Setting the formation energy of Mg4SiSnO8 (F-43m) by varying the share of Mg replaced by Cd

The aim of this part is to find the share of Mg replaced by Cd at which the formation energy of Mg4SiSnO8 (F-43m) reaches -1.672 eV/atom, to within 0.050 eV/atom, using PBEsol calculations in VASP 6.6.1. Only the settings 0, 25, 50, 75 and 100 % were available for the runs.

At 50 %, the first calculation gives -2.017 eV/atom. Since the value is too low and a single run cannot tell which direction to move in, a second run at 75 % was needed, and it gives -1.764 eV/atom. Since the last change moved the value the right way but not far enough, I went further to 100 %, where the result is -1.522 eV/atom. Neither 75 % nor 100 % meets the tolerance, although the target of -1.672 eV/atom lies between their results and the two settings are neighbours. The closest result is -1.764 eV/atom, from 75 %. Drawing a straight line between both results gives about 85 % for the target.

Every run described in this section appears in the table below, ordered from first to last.

```
share replaced (%)  formation energy (eV/atom)
50                                      -2.017
75                                      -1.764
100                                     -1.522
```